### Screening films that contain indium for a chosen ionisation energy

Which of these 9 films that contain indium has an ionisation energy of 5.79 eV? We accept anything within 0.03 eV and check candidates one by one with PBE+D3(BJ) calculations in GPAW 26.7.0. One thing to keep in mind is that the structures were relaxed with PBEsol before these calculations were done. From earlier calculations, we already know the band gap of each candidate:

```
candidate          crystal structure    film  band gap (eV)
GaInBiSb(11-20)                  R3m   9.1 Å          0.454
InAgSe2(11-20)                  P3m1   8.6 Å          0.847
LiInTe2(11-20)                  P3m1   4.5 Å          2.141
AlGa4InAs2P4(010)                 Cm  17.8 Å          0.823
AlIn4Sb3As2(010)                  Cm   8.9 Å          0.962
AlInSbAs(11-20)                  R3m   8.6 Å          0.903
InP(110)                 zinc blende  12.5 Å          1.132
In3As2P(11-20)                  P3m1   8.5 Å          1.110
AlInAsP(11-20)                   R3m   8.1 Å          1.331
```

Among films that contain indium, earlier results show that a larger band gap mostly comes with a higher ionisation energy. This guides which candidate we try next.

We begin with AlInSbAs(11-20). The calculation gives 4.90 eV. This is below the target. The next crystal is LiInTe2(11-20), whose band gap of 2.141 eV is larger. It gives 5.78 eV. That matches the target of 5.79 eV, and we can stop after two runs.